# Search over pressure for a target density of Mn2FeTe3 (R-3c)

For Mn2FeTe3 (R-3c), the pressure is varied until the density comes to 9.284 g/cm³ within 0.060 g/cm³. Method: PBEsol, program: VASP. The available settings are limited to 0, 2, 4 and 8 GPa.

At 2 GPa, 8.491 g/cm³ is obtained. The value so far is too low. Since pressure raises the density, the next setting was taken on the side this indicates: 8 GPa, which gave 9.265 g/cm³. This meets the target of 9.284 g/cm³ within the tolerance. No further runs were made.